## Finding the pressure that gives Sc12MnCoTe4 (P-62m) a chosen mean nearest-neighbour distance

Which pressure gives Sc12MnCoTe4 (P-62m) a mean nearest-neighbour distance of 2.777 Å? A deviation of up to 0.003 Å is accepted. The mean nearest-neighbour distance is calculated with PBEsol in Quantum ESPRESSO. Calculations can be done for 0, 2, 4, 6 and 8 GPa and for no other setting.

At 4 GPa, the result is 2.759 Å. So far the result is too low. We know that pressure usually brings the atoms closer together. That points to 2 GPa, which gives 2.775 Å. This meets the target, 2.777 Å, within the tolerance. The search took two runs.